Which of 12 films with (11-20) faces has a surface energy of 0.54 J/m², within 0.05 J/m², is determined by calculating the surface energy of one candidate at a time with PBEsol in the unnamed plane-wave code.

The mean nearest-neighbour distance of each candidate is known from earlier calculations and is listed below.

```
candidate          crystal structure   film  mean nearest-neighbour distance (Å)
CaCuP(11-20)                P6_3/mmc  8.0 Å                               2.4311
AlB2AsP2(11-20)                 P3m1  5.0 Å                               2.0389
In2Au3Sb5(11-20)                 R3m  6.7 Å                               2.7228
CsCrS2(11-20)                   R-3m  3.7 Å                               2.5788
ZrSiC2(11-20)                   P3m1  6.6 Å                               1.9403
LiFeO2(11-20)                   R-3m  5.6 Å                               1.9012
Mn2TeSe(11-20)                   R3m  4.2 Å                               2.5005
Ge3TeSeS(11-20)                 P3m1  9.9 Å                               2.5097
GaHgSbTe(11-20)                  R3m  8.9 Å                               2.6581
Ca2NCl(11-20)                   R-3m  7.2 Å                               2.3865
Al6Ni2CuPt(11-20)               P3m1  8.2 Å                               2.4194
AlGa4As5(11-20)                  R3m  6.0 Å                               2.4427
```

Earlier results show that for films with (11-20) faces the surface energy is mostly lower when the mean nearest-neighbour distance is larger. The choice of candidates follows this trend. The search begins with Ge3TeSeS(11-20), which gives 0.36 J/m². This is below the target, so a crystal with a smaller mean nearest-neighbour distance is taken next: Al6Ni2CuPt(11-20), with a mean nearest-neighbour distance of 2.4194 Å. It gives 1.63 J/m². A linear estimate from the last two results puts the target near a mean nearest-neighbour distance of 2.4969 Å. The nearest remaining candidate is Mn2TeSe(11-20) (2.5005 Å), which yields 0.37 J/m². Joining the two latest results by a straight line gives a mean nearest-neighbour distance of roughly 2.4896 Å for the target. Among those left, AlGa4As5(11-20), with 2.4427 Å, lies nearest. Its result is 0.76 J/m². The search ends without a match. Given the results so far and the rule that guided the search, the wanted crystal should have a mean nearest-neighbour distance between 2.4427 Å and 2.5005 Å, yet none of the untried candidates falls in that interval. The closest result was that of Mn2TeSe(11-20), at 0.37 J/m².